# A target ionisation energy among films that contain strontium

Among 10 films that contain strontium, the aim is one with an ionisation energy of 3.763 eV, give or take 0.040 eV. The ionisation energy is calculated with PBEsol in GPAW 26.7.0 for one candidate after another. Before these calculations, the crystal structures had been relaxed with PBE.

As a starting point, here is the band gap of each candidate from earlier calculations.

```
candidate          crystal structure                     film  band gap (eV)
SrZnCdP2(0001)                     –  15 Å, Zn at the surface          0.414
SrIn2SbP(11-20)               P6_3mc                    8.8 Å          0.240
SrCdPbP2(0001)                     –  15 Å, Pb at the surface          0.328
SrSnN2(100)                   P4/nmm                    8.0 Å          0.158
SrCaCu2Sb2(11-20)              P-3m1                    6.8 Å          0.305
SrPbTe2(11-20)                  R-3m                    9.4 Å          1.605
SrAgSeF(100)                  P4/nmm                    8.4 Å          0.742
SrCd2P2(0001)                      –  15 Å, Cd at the surface          0.619
SrMgCdP2(0001)                     –  15 Å, Mg at the surface          1.017
SrCuO2(001)                     Cmcm                    4.0 Å          0.365
```

Earlier results for films that contain strontium show that those with a larger band gap mostly have a higher ionisation energy as well, which helps guide the choice.

Starting with SrCaCu2Sb2(11-20), the calculation gives 4.029 eV. Above the target, then. Next in line is SrSnN2(100), chosen for its smaller band gap of 0.158 eV, and it gives 3.758 eV. That matches the target of 3.763 eV, so this crystal is the one sought.